Using VASP 6.6.1 with revTPSS, we calculate the mean nearest-neighbour distance of 13 crystals of space group Fm-3m one at a time, until one reaches 2.52 Å within 0.04 Å. Each candidate comes with a known mean atomic mass, listed here.

| candidate | mean atomic mass (u) |
|---|---|
| BaBiO3 | 78.86 |
| Cs2YAgI6 | 122.40 |
| Mg2NbAlO6 | 26.45 |
| SrCaSn2O6 | 46.11 |
| Ca2NbAlO6 | 29.60 |
| Na2TaNbO6 | 41.58 |
| Ba2ZrPbO6 | 66.91 |
| Ba2ZrTiO6 | 50.97 |
| Sr2NbAlO6 | 39.11 |
| Li3Ag | 32.17 |
| TaNbCo6 | 78.43 |
| CaMoPb2O6 | 64.64 |
| Tl3SbBr6 | 121.43 |

Among crystals of space group Fm-3m, a higher mean atomic mass has mostly gone together with a larger mean nearest-neighbour distance in earlier results. This helps us decide which candidate to try next.

1. Our starting candidate is Tl3SbBr6. Its mean nearest-neighbour distance turns out to be 3.09 Å.
2. This is too high, so we turn to a crystal with a lower mean atomic mass: TaNbCo6, whose mean atomic mass is 78.43 u. It gives 2.54 Å.

With this, the target of 2.52 Å is met, and the search among the crystals ends.